### Looking through crystals of three elements for a set band gap

Which of 11 crystals of three elements has a band gap of 3.411 eV, within 0.100 eV? The band gap is calculated with HSEsol in the unnamed code, one candidate at a time. Before these calculations, the structures had already been relaxed with PBE+D3(BJ). Before any calculation, the mean atomic mass of every candidate is at hand:

| candidate | structure | mean atomic mass (u) |
|---|---|---|
| W4S3O5 | Cm | 75.96 |
| Nb2Mo2O11 | R-3m | 36.91 |
| TiAsCl | P3m1 | 52.75 |
| CrMoS4 | P-6m2 | 46.03 |
| Ta2Mo2O11 | R-3m | 48.65 |
| Sn2Se3S | P-6m2 | 84.40 |
| V2TeS3 | P3m1 | 54.28 |
| NaInBr4 | P3m1 | 76.24 |
| Zn2SbBr | R3m | 83.11 |
| ZrSeS | P-3m1 | 67.42 |
| V2Mo2O11 | R-3m | 31.32 |

In earlier results for crystals of three elements, those with a higher mean atomic mass mostly had a smaller band gap. This rule shapes which candidate comes next.

We start with Zn2SbBr. The calculation gives 0.000 eV. This is below the target. A candidate with a lower mean atomic mass should help, and Nb2Mo2O11 has one, at 36.91 u. Its result is 3.439 eV. It lies within the tolerance, so this is the crystal that was sought. The search took two runs.